For AlN (wurtzite), the band gap should reach 5.68 eV, give or take 0.04 eV. The setting varied is the biaxial strain in the (0001) plane, and each run uses HSE06 in VASP. The structures used here come from an earlier relaxation with PBEsol. Runs are available only at the following settings: -2, -1, 0, +1 and +2 %.

The first calculation is done at 0 % and comes out at 5.49 eV. Too low so far. To find out which way to move, a second run is done at +1 %, with a result of 5.27 eV. A linear estimate based on the last two runs suggests -0.9 %. Since -1 % is the nearest setting available, that is where the next run goes. It gives 5.70 eV. That is within the tolerance of the target, so the search ends after three runs in total.